Search over share of Te replaced by Se for a target density in GeSnTe2 (Pm)

The aim is to determine the share of Te replaced by Se for which GeSnTe2 (Pm) attains a density of 5.648 g/cm³, within a tolerance of 0.020 g/cm³. The calculations are carried out in GPAW with PBE. Calculations are available only at the following settings: 0, 25, 50, 75 and 100 %.

Starting at 75 %, the value obtained is 5.570 g/cm³. This is below the target. Since a single run does not show which direction to take, a second run is made at 25 %. It gives 5.792 g/cm³. From the last two runs, a linear estimate puts the target at about 57 %. Of the settings available, 50 % lies closest, and there the result is 5.648 g/cm³. This lies within the tolerance around the target of 5.648 g/cm³, and the search ends after three runs.